Screening crystals that contain phosphorus for a target transverse speed of sound

This search covers 12 crystals that contain phosphorus and targets a transverse speed of sound of 3.38 km/s within 0.07 km/s. The transverse speed of sound is calculated for each candidate in turn, with PBEsol in the unnamed plane-wave code.

The candidates and their known mean atomic mass are as follows.

```
candidate,structure,mean atomic mass (u)
Al4AsP3,R3m,34.5
Al2AsP,P-6m2,40.0
In2BAsP2,Cm,62.9
GaIn6P7,R3,69.7
GaIn2AsP2,Cm,72.7
Zn2Sn2Sb3P,C2,95.6
ZnSnSbP,Cc,84.2
InPO4,I4_1/amd,35.0
B4AsP3,R3m,26.4
Ga6SbAsP4,C222,61.6
Al6SbAsP4,C222,40.2
In4Sb3P,P-43m,106.9
```

For crystals that contain phosphorus, earlier results suggest that the transverse speed of sound is mostly lower where the mean atomic mass is higher, and the search follows this trend.

The first result, for B4AsP3, is 6.49 km/s.

The result is above the target. Next is Zn2Sn2Sb3P, with a higher mean atomic mass of 95.6 u, giving 2.19 km/s.

A straight line through the last two results puts the target at a mean atomic mass of about 76.4 u. The closest remaining candidate is GaIn2AsP2 (72.7 u), which gives 2.66 km/s.

The last two results point, on a straight line, to a mean atomic mass of about 37.6 u. The nearest remaining crystal is Al2AsP, with 40.0 u, giving 3.37 km/s.

This crystal fits the search, and no further candidates need to be checked.